## Crystals that contain fluorine: identification of a crystal with a specified band gap

Among 13 crystals that contain fluorine, a crystal with a band gap of 2.35 eV, within 0.20 eV, was sought. The band gap was calculated for one candidate at a time with PW91 in GPAW. For each candidate, the formation energy is available from earlier calculations and is given in the following table.

```
candidate  structure  formation energy (eV/atom)
CaPdF6           R-3                     -2.3169
BaSrF4        P4/mmm                     -3.9177
SrCaF4          R-3m                     -3.9475
SrZnF4        P4/mmm                     -2.9774
SrPbF4          R-3m                     -3.1727
SrCdF4        P4/mmm                     -3.0529
Ba2LiAgF6      Fm-3m                     -2.9581
Na4H3F         Pm-3m                     -0.8424
SrPbF4        P4/mmm                     -3.1735
Na2ScTe2F       Cmmm                     -1.5527
LaH2F         P6/mmm                     -1.6777
BaSrF4          R-3m                     -3.9180
CaF2          Pmc2_1                     -3.7730
```

For crystals that contain fluorine, earlier results indicate that the band gap tends to be smaller when the formation energy is higher. This was used to select the next candidate. The first candidate is SrCaF4, with a band gap of 6.86 eV. This is above the target, so a crystal with a higher formation energy was chosen next: LaH2F, whose formation energy is -1.6777 eV/atom. It gives 2.48 eV. This crystal is the one sought, and the search ends after two runs.